We look for the biaxial strain in the (100) plane that brings the density of Si8GeC7 (Pm) to 3.380 g/cm³ (tolerance 0.008 g/cm³), using PET-OMat-S in UPET. Runs are possible only at -1, 0, +1 and +2 %.

The first try uses 0 % and yields 3.429 g/cm³. Because stretching a crystal usually lowers its density, a value that is too high calls for a step toward +1 %. That run yields 3.377 g/cm³. The value falls within the tolerance. No further run is needed.